Aim: among 12 crystals that contain tellurium, find one with an effective electron mass of 0.372 mₑ, within 0.010 mₑ. Candidates are calculated one by one with GLLB-SC in GPAW. The geometries used here were relaxed with r2SCAN beforehand. From earlier calculations, the candidates have the following minimum direct gaps:

\begin{tabular}{lr}
\hline
candidate & minimum direct gap (eV) \\
\hline
Cd4Te2SeS (P-42m) & 1.20 \\
ZnCd3Te4 (Cm) & 1.36 \\
ZnCdHgTe3 (Cm) & 0.69 \\
MgZnCd2Te4 (Cm) & 2.00 \\
ZnTe (zinc blende) & 1.96 \\
SrCa2Te3 (P-3m1) & 4.11 \\
Mg2TeS (P4/mmm) & 2.99 \\
Cs2TeCl6 (Fm-3m) & 4.35 \\
Zn3HgTe4 (P3m1) & 0.83 \\
CdTe (wurtzite) & 1.38 \\
Mg4TeSe3 (P-43m) & 4.27 \\
CdPbTe2 (P3m1) & 2.07 \\
\hline
\end{tabular}

The choice is guided by earlier results for crystals that contain tellurium: a larger minimum direct gap has mostly come with a larger effective electron mass. First up is CdTe, at 0.084 mₑ. To go up, the next choice is Mg2TeS, whose minimum direct gap of 2.99 eV is larger. It gives 0.307 mₑ. The result is too low. Next comes SrCa2Te3, whose minimum direct gap is larger (4.11 eV). It gives 0.368 mₑ. This is the crystal that was wanted, and the search ends.